The question is which of 12 crystals that contain gallium has a density of 9.229 g/cm³, within 0.200 g/cm³. The density is calculated for one candidate at a time with r2SCAN in VASP 6.6.1.

For all candidates the mean atomic mass is known in advance, as shown in the following table.

| candidate | mean atomic mass (u) |
|---|---|
| ScGaN2 (P4/nmm) | 35.7 |
| Ga2AsCl (Pmn2_1) | 62.5 |
| TaGaC2 (P6_3mc) | 68.7 |
| GaBi (CsCl type) | 139.4 |
| GaIn4As5 (Cm) | 90.4 |
| GaGe2SbTe5 (Cm) | 108.3 |
| ScGaCdC2 (P-4m2) | 50.2 |
| Sc3GaIn2As2N8 (Pm) | 43.5 |
| MnCr3AlGa (P4mm) | 51.3 |
| Al5GaP6 (P3m1) | 32.5 |
| V2GaInO8 (P2) | 34.5 |
| GaIn2B2P5 (R3m) | 47.6 |

Since earlier results for crystals that contain gallium show that a higher mean atomic mass mostly comes with a higher density, that relation is used to decide which candidate to try.

Starting with GaIn4As5, the calculation gives 5.481 g/cm³.

That is too low, so the next candidate should have a mean atomic mass that is higher: GaBi, with 139.4 u. It gives 9.169 g/cm³.

This crystal fits the requirement, so no further candidates need to be checked.